### Finding the biaxial strain in the (001) plane that gives MgNi3C (Pm-3m) the mean nearest-neighbour distance I want

The question is at which biaxial strain in the (001) plane the mean nearest-neighbour distance of MgNi3C (Pm-3m) reaches 2.053 Å, within 0.001 Å, and PET-MAD-S 1.6 calculations in UPET are used to find it. The calculations can only be done at -1, 0, +1 and +2 %, not at values in between.

The first run, at 0 %, gives 2.049 Å. At this point the result is too low. We know that stretching a crystal usually moves its atoms apart, so the search moves to +1 %, and that run gives 2.054 Å. That meets the target within the tolerance, so we can stop here.